Using PBEsol in VASP, we searched for the pressure at which the lattice parameter a of CdNiO4 (Imma) came to 5.131 Å, within 0.003 Å. The only settings at which runs could be carried out were 0, 3, 6 and 9 GPa.

The search began at 0 GPa, with a result of 5.187 Å.

At this point the value was too high. From physics, pressure usually shortens the lattice parameters. Following this, 6 GPa was run next and gave 5.132 Å.

This result was close enough to the target of 5.131 Å, and the search was stopped after two runs.